For YGaN2 (P3m1), the biaxial strain in the (0001) plane that gives a mean nearest-neighbour distance of 2.0267 Å, within 0.0010 Å, is sought here with PBEsol in the unnamed plane-wave code. The accessible settings are limited to -2.4, -1.2, 0, +1.2 and +2.4 %, and no intermediate values can be run.

A first run at -1.2 % yields 2.0151 Å. Physically, stretching a crystal usually moves its atoms apart. The value so far being too low, the next run uses +1.2 % and produces 2.0248 Å.

A run further on, at +2.4 %, follows because the last step went the right way but stopped short. It gives 2.0301 Å. No setting meets the tolerance. The target of 2.0267 Å lies between the results for +1.2 % and +2.4 %, which are neighbouring settings, but neither result is close enough. The closest is +1.2 %, with 2.0248 Å. A straight line between the two results reaches the target at about +1.6 %.